Here 14 crystals of space group C2 are searched for a band gap of 3.307 eV, within 0.200 eV. PBEsol runs in VASP 6.6.1 take them one after another. For all candidates, the mean atomic mass is available beforehand:

```
candidate,mean atomic mass (u)
Si3PbO8,34.95
AlIn3As2P2,72.90
V2CuBiO7,44.22
Ti2CO6,22.64
TiSi2O6,22.23
Zr2HfO6,50.77
In2Au2S3O3,76.78
CsLiMn3O6,36.42
Ni3Sb2PBr,75.78
Cd4P6ICl,66.49
Sc2TaNbGe4O16,37.93
CaMgZn2Sn2Se8,76.02
AlIn4SbAs2P2,81.98
ZnCdCu4Ge2Te8,99.88
```

For crystals of space group C2, a higher mean atomic mass has mostly come with a smaller band gap in earlier results, and the choice uses this.

The first candidate is TiSi2O6. Its band gap comes out as 4.268 eV. Above target, so CsLiMn3O6 is chosen for its higher mean atomic mass of 36.42 u. It yields 1.070 eV. A straight line through the last two results puts the target at a mean atomic mass of about 26.49 u. Closest among those left is Ti2CO6 (22.64 u), which gives 3.216 eV. Done in three runs: this crystal is the one that was looked for.